Among 8 crystals that contain hafnium, we seek one with a net spin moment per atom of 0.175 μB within 0.002 μB. The net spin moment per atom is calculated for one candidate at a time with TPSS in VASP. Prior to these calculations, all structures had been relaxed using PBEsol.

The density of states near the Fermi level of each candidate, known from earlier calculations, is listed below.

```
candidate   structure  DOS within 0.2 eV of the Fermi level (states/eV per atom)
Ca2HfRuO6        C2/m                                                        0.3
ZrHf2Cr2N5        R3m                                                        0.2
Sr2HfRuO6        C2/m                                                        0.3
HfRuPb2O6        C2/m                                                        0.3
HfRuSn2O6        C2/m                                                        0.3
HfVS4           P-4m2                                                        0.5
ZrHfVN3          Imm2                                                        0.4
SrHfRu2O6       Fm-3m                                                        0.6
```

Earlier results for crystals that contain hafnium show that those with a higher density of states near the Fermi level mostly have a smaller net spin moment per atom. This tendency guides the choice of candidates.

For the first candidate, ZrHfVN3, the calculation yields 0.246 μB. With the result too high, HfVS4 is selected for its higher density of states near the Fermi level (0.5 states/eV per atom). Its calculated value is 0.174 μB. Its result meets the target of 0.175 μB, so this is the crystal that was looked for.